# Volume per atom of Sc5InN6 (C2/m) as a function of biaxial strain in the (001) plane

At what biaxial strain in the (001) plane does the volume per atom of Sc5InN6 (C2/m) come to 11.95 Å³, to within 0.01 Å³? I looked for it with PBE, run in VASP 6.6.1. Any run would have to use one of -0.5, 0, +0.5 and +1 %.

At 0 %, the first result is 11.79 Å³. The current value is too low. The relevant fact here is that stretching a crystal usually gives it more volume. Following it, the next setting is +1 %. That run gives 11.95 Å³. This one is within the tolerance. The search is finished.